The aim here is to find which of 12 crystals of space group P4/nmm that contain arsenic has a shear modulus of 15.8 GPa within 2.0 GPa, calculating the shear modulus with MACE-MPA-0 in MACE for one candidate at a time. Known from earlier work, the volume per atom of each candidate appears in the table below.

```
candidate	volume per atom (Å³)
EuAgPdAs2	21.100
EuPdRuAs2	19.325
CdCoAs	16.960
ThCo2As2	16.396
MoSiAs	15.457
TiVAs	15.408
CeAsO	17.682
In2SbAs	26.056
FeAgAs	15.432
In2AsP	22.251
CrFeAs	13.086
BaMgAsCl	28.892
```

The choice of candidates was guided by a trend seen earlier for crystals of space group P4/nmm that contain arsenic: where the volume per atom is larger, the shear modulus is mostly lower.

The search begins with MoSiAs, which gives a shear modulus of 82.4 GPa.

Since the result lies above the target, the next candidate has a larger volume per atom. It is BaMgAsCl, at 28.892 Å³, and it gives 6.5 GPa.

The two most recent results, joined by a straight line, point to a volume per atom near 27.246 Å³, and In2SbAs, with 26.056 Å³ the closest of those left, gives 16.8 GPa.

This crystal meets the target within the tolerance and ends the search.